Among 8 crystals that contain magnesium, I looked for one with a transverse speed of sound of 1.85 km/s (within 0.10 km/s), calculating the candidates one after another with r2SCAN in VASP. Earlier calculations already give the volume per atom for every candidate, as listed here:

```
candidate           volume per atom (Å³)
Mg2SiO4 (spinel)                     9.3
MgGeN2 (R3m)                        11.9
MgSn3S4 (Pm-3m)                     22.9
RbMg4As2P (P4/mmm)                  25.4
Mg3ZnO4 (Pm-3m)                      9.4
MgBeHg2Te4 (P3m1)                   31.9
Mg4TeSe3 (P-43m)                    27.9
Mg3Sb2 (P-3m1)                      26.2
```

The choice of candidates is guided by earlier results for crystals that contain magnesium, in which a larger volume per atom has mostly gone together with a lower transverse speed of sound.

Mg2SiO4 was calculated first and gives a transverse speed of sound of 6.06 km/s.

Being too high, this calls for a candidate with a volume per atom that is larger. MgBeHg2Te4, at 31.9 Å³, gives 1.57 km/s.

The last two results, joined by a straight line, suggest a volume per atom of about 30.5 Å³. That makes Mg4TeSe3 the next choice, with 27.9 Å³, and it returns 2.21 km/s.

Unfortunately this one ends without a hit. Every result so far, read together with the rule that steered the search, points to a volume per atom between 27.9 Å³ and 31.9 Å³, and none of the candidates we haven't tried yet lies in that range. For the record, MgBeHg2Te4 came closest to 1.85 km/s with 1.57 km/s.